**Screening of films that contain fluorine by ionisation energy**

Among 14 films that contain fluorine, the one with an ionisation energy of 8.37 eV, within 0.10 eV, is sought. The ionisation energy is calculated with PBEsol in VASP for one candidate at a time. The crystal structures used here had been relaxed beforehand with PBE.

The band gap of each candidate, known from earlier calculations, is listed below.

```
candidate        crystal structure                     film  band gap (eV)
Al4N3F3(100)                    C2                   16.4 Å          1.573
Na3HF2(100)                   C2/m                   10.0 Å          3.576
RbNaTiF6(110)                F-43m                    9.0 Å          4.148
Rb2SnF6(10-10)               P-3m1                   21.4 Å          5.137
Cd3Br2F4(111)                    –  10 Å, Br at the surface          1.953
MgF2(001)                     Pa-3                    5.0 Å          5.638
CdF2(110)                 fluorite                    5.8 Å          2.563
BiF3(001)                     Pnma                    7.6 Å          4.360
CaMgF4(010)                   Cmmm                   10.7 Å          5.567
Li2HfF6(11-20)               P-31m                   10.1 Å          4.718
CaHF(110)             half-Heusler                    7.7 Å          4.016
LuYSe2F2(11-20)               R-3m                    8.1 Å          2.210
Pb2ClOF(110)                  Cmme                   10.6 Å          2.644
LuF3(11-20)                  P-3m1                    3.9 Å          7.366
```

In earlier results for films that contain fluorine, the ionisation energy is mostly higher when the band gap is larger. The selection of candidates is based on this.

The first candidate is LuYSe2F2(11-20), for which an ionisation energy of 5.31 eV is obtained. A larger band gap is sought in the next candidate because the last result lies below the target. This leads to CaMgF4(010), with 5.567 eV, which gives 8.02 eV. From the last two results, a linear estimate points to a band gap of roughly 6.001 eV. Among those left, MgF2(001) is closest with 5.638 eV. It returns 8.32 eV. The search ends here, since this crystal reaches the target of 8.37 eV within the tolerance after three runs.